At which pressure does the lattice parameter a of MgSn5O6 (Cm) come to 9.52 Å? The tolerance is 0.07 Å. To answer this, I ran PBE+D3(BJ) calculations in VASP 6.6.1. The set of possible settings is 0, 5, 10 and 20 GPa, and no others can be run.

I started at 0 GPa. This gives 10.81 Å. So far the result is too high. Since pressure usually shortens the lattice parameters, the next setting should be 5 GPa. The run with 5 GPa gives 10.20 Å.

I drew a straight line through the last two results. It meets the target at about 10.6 GPa. The nearest setting is 10 GPa, which gives 9.88 Å. A straight line through the last two runs reaches the target at about 15.6 GPa. The nearest available setting is 20 GPa. It gives 9.49 Å. With 9.49 Å, the run at 20 GPa is close enough to 9.52 Å. This took four runs.